Crystals that contain boron: search for a given band gap

To find which of 14 crystals that contain boron reaches a band gap of 1.69 eV within 0.07 eV, we ran rev-vdW-DF2 calculations in VASP, one candidate at a time.

The mean nearest-neighbour distance of each candidate was already known from earlier calculations and is listed below.

| candidate | mean nearest-neighbour distance (Å) |
|---|---|
| ScB7N8 (Cmm2) | 1.4866 |
| InB3As2N2 (Pmm2) | 1.6703 |
| B2SeC (R3m) | 1.7434 |
| ScGa2B3As6 (P3m1) | 2.2662 |
| AlB4P2N3 (Cm) | 1.5756 |
| AlBN2 (R32) | 1.5561 |
| AlB3As2N2 (Pmm2) | 1.6333 |
| In2B2PN3 (P-6m2) | 2.1204 |
| Ga2B4P3N3 (P3m1) | 1.8522 |
| GaB5As2N4 (P3m1) | 1.7544 |
| AlB5P3N3 (P-6m2) | 1.7433 |
| AlB5P2N4 (P3m1) | 1.6833 |
| AlGa2B3P6 (P3m1) | 2.1969 |
| InB7N8 (Cmm2) | 1.4946 |

The choice followed earlier results for crystals that contain boron, in which a larger mean nearest-neighbour distance was mostly accompanied by a smaller band gap. We started with AlB4P2N3, which gave 0.66 eV. Since the result was too low, we chose ScB7N8, with a smaller mean nearest-neighbour distance (1.4866 Å). Its result was 1.65 eV. It was within the tolerance, so this crystal was the one sought and the search stopped.